# Identifying a crystal with the required electron affinity among films that contain sulfur

From a set of 10 films that contain sulfur, a crystal with an electron affinity of 2.634 eV is sought, with a tolerance of 0.070 eV. The electron affinity is computed for one candidate at a time using PBEsol in GPAW 26.7.0.

Values of the band gap from earlier calculations are available for each candidate and are shown in the table below.

\begin{tabular}{lrrr}
\hline
candidate & crystal structure & film & band gap (eV) \\
\hline
BaMoS4(001) & I4\_1/a & 16.2 Å & 1.051 \\
AgBi2S3Br(010) & P2\_1/m & 4.0 Å & 1.415 \\
Pb2P2S7(001) & C2 & 14.6 Å & 1.696 \\
Cd5S3O2(110) & – & 10 Å, O at the surface & 0.715 \\
ZrTiS4(010) & P2\_1/m & 7.3 Å & 0.923 \\
PbSO3(010) & P2\_1/m & 5.3 Å & 3.224 \\
Mg3Se2S(11-20) & P3m1 & 8.3 Å & 2.866 \\
Mg3TeSeS(100) & Imm2 & 6.4 Å & 2.104 \\
Ge2SeS(010) & Cm & 5.8 Å & 0.525 \\
Pt3SeS2(101) & – & 9 Å, Se at the surface & 0.159 \\
\hline
\end{tabular}

Earlier results for films that contain sulfur show that those with a larger band gap mostly have a smaller electron affinity. This relation is used to guide the choice of candidates.

The first calculation is carried out for Ge2SeS(010) and yields an electron affinity of 4.215 eV. As the result is too high, a candidate with a larger band gap is taken next. For Mg3Se2S(11-20) (2.866 eV), the calculation gives 3.442 eV. This is too high, so a crystal with a larger band gap is chosen next: PbSO3(010), with a band gap of 3.224 eV. It gives 2.654 eV. With this result the search is complete after three runs. The crystal matches 2.634 eV within the tolerance.